Among 12 films with (11-20) faces, the workflow seeks one with an ionisation energy within 0.090 eV of 5.865 eV, calculating the ionisation energy with PBE+D4 in CP2K for one candidate at a time. Crystal structures come from a prior relaxation with PBE. From earlier calculations, the candidates have the following values of band gap:

\begin{tabular}{lrrr}
\hline
candidate & crystal structure & film & band gap (eV) \\
\hline
TeO3(11-20) & R-3c & 5.1 Å & 0.78 \\
BaCd2Sb2(11-20) & P-3m1 & 9.7 Å & 0.68 \\
Hg2SeS(11-20) & P3m1 & 8.7 Å & 0.91 \\
BaMg2P2(11-20) & P-3m1 & 6.6 Å & 0.74 \\
GaInAsP(11-20) & R3m & 10.3 Å & 0.95 \\
Al4SbAs2P(11-20) & – & 8 Å, Sb at the surface & 0.98 \\
Al4GaP5(11-20) & R3m & 3.9 Å & 2.27 \\
AlGa3SbAs3(11-20) & P3m1 & 4.1 Å & 1.72 \\
ZnHgTeSe(11-20) & R3m & 8.8 Å & 1.08 \\
GaCuAsBr(11-20) & R3m & 6.1 Å & 0.98 \\
HgCdSe2(11-20) & P3m1 & 6.6 Å & 1.45 \\
ZnCdO2(11-20) & P3m1 & 5.2 Å & 1.15 \\
\hline
\end{tabular}

Among films with (11-20) faces, earlier results show that a larger band gap mostly goes with a higher ionisation energy. This guides the choice of candidates.

1. The first candidate is Al4SbAs2P(11-20), with an ionisation energy of 5.260 eV.
2. To raise the result, ZnCdO2(11-20) is tried, with a larger band gap of 1.15 eV. It gives 5.820 eV.

This crystal is the match, found after two runs.